VIn2PO8 (Amm2): solving for the biaxial strain in the (001) plane at a wanted volume per atom

Calculations with r2SCAN in GPAW 26.7.0 were used to find the biaxial strain in the (001) plane at which the volume per atom of VIn2PO8 (Amm2) is 12.984 Å³, within 0.030 Å³. Only 0, +1.2, +2.4 and +3.6 % can be run, and nothing in between.

Starting at 0 % gives 12.840 Å³. The value so far is too low. Since stretching a crystal usually gives it more volume, the next setting to try is +1.2 %, which gives 13.005 Å³. That is within the tolerance of the target, so the search stops here after two runs.